In this part we want to find which of 11 crystals of three elements has a maximum lasting d-shell moment of 4.65 μB, within 0.20 μB. The maximum lasting d-shell moment is calculated for one candidate at a time with PBEsol+DMFT in w2dynamics 1.1.5 on the bands of Quantum ESPRESSO 7.5. The structures we used were relaxed beforehand with a different method, r2SCAN+rVV10. The DMFT results are for the paramagnetic state at 600 K.

Earlier calculations give us the maximum instantaneous d-shell moment of each candidate, listed in the following table.

<table>
<tr><th>candidate</th><th>max. instantaneous moment of a d shell (μB)</th></tr>
<tr><td>MnGeTe3 (R-3)</td><td>4.025</td></tr>
<tr><td>TiMoTe4 (P-6m2)</td><td>1.803</td></tr>
<tr><td>Ga2Fe2Te5 (P-3m1)</td><td>3.879</td></tr>
<tr><td>VSnSe4 (C2/m)</td><td>2.015</td></tr>
<tr><td>NiPtO4 (P-3m1)</td><td>1.236</td></tr>
<tr><td>Ga2Fe2Se5 (P-3m1)</td><td>3.833</td></tr>
<tr><td>MoSnTe4 (P-6m2)</td><td>1.803</td></tr>
<tr><td>Ga2Fe2S5 (P-3m1)</td><td>3.809</td></tr>
<tr><td>ZrCrSe4 (P2/m)</td><td>3.211</td></tr>
<tr><td>ScFeO3 (P4mm)</td><td>4.665</td></tr>
<tr><td>MnSnSe4 (C2/m)</td><td>3.444</td></tr>
</table>

Earlier results for crystals of three elements show that those with a larger maximum instantaneous d-shell moment mostly have a larger maximum lasting d-shell moment. We used this to guide which candidate to try. The first candidate is MnGeTe3, and its maximum lasting d-shell moment comes out as 3.92 μB. The result is too low. ScFeO3, with a maximum instantaneous d-shell moment of 4.665 μB, is a candidate with a larger maximum instantaneous d-shell moment, and it gives 4.63 μB. This matches 4.65 μB within the tolerance, so the search is over.